**Finding the share of S replaced by Se for a target density in TaCu3S4 (P-43m)**

The question is at which share of S replaced by Se the density of TaCu3S4 (P-43m) reaches 6.664 g/cm³, within 0.070 g/cm³. Calculations with PET-OMat-S+D3(BJ) in UPET 0.3.1 answer it. The available settings are limited to 0, 25, 50, 75 and 100 %.

The search starts at 50 %. The result is 5.990 g/cm³. This value is too low. One run does not show which way to go. A second run is therefore made at 100 %. It gives 6.630 g/cm³. The result lies within the tolerance. The search took two runs in total.